For Ga3AlAs4 (Cm), the biaxial strain in the (001) plane is to be found at which the band gap equals 1.408 eV within 0.002 eV. To this end, a series of calculations is performed in GPAW with GLLB-SC. The calculations were performed on crystal structures that had first been relaxed with PBEsol. Runs were possible at -1, -0.5, 0, +0.5 and +1 % only, and the discussion below is confined to these settings.

The first calculation, at 0 %, gives 1.391 eV. The value lies below the target. To establish the direction of the dependence, the calculation is repeated at +0.5 %, where the result is 1.298 eV.

The last step moved the value in the wrong direction. The next calculation is therefore made on the other side, at -1 %, and gives 1.412 eV. The target therefore lies between the results at -1 % and 0 %, so the next calculation is made at -0.5 %, between these two settings. It gives 1.408 eV. This lies within the tolerance, and the search therefore ends after four runs.

The runs described above are collected in the table below, in the order in which they were carried out.

```
strain (%)  band gap (eV)
0                   1.391
0.5                 1.298
-1                  1.412
-0.5                1.408
```